**Finding the pressure that gives GeSn2C (P-4m2) a target volume per atom**

At what pressure does the volume per atom of GeSn2C (P-4m2) come to 21.5 Å³, within 0.1 Å³? To find out, we ran PBE calculations in VASP at several settings. The settings open to us are 0, 2, 4 and 6 GPa, and no runs are possible in between.

The first run, at 6 GPa, gives 21.0 Å³. Our current value is too low. Physics points the way here: pressure lowers the volume per atom. Following that, we moved to 4 GPa and obtained 21.5 Å³. This lies within the tolerance of the target, so the search ends here, after two runs.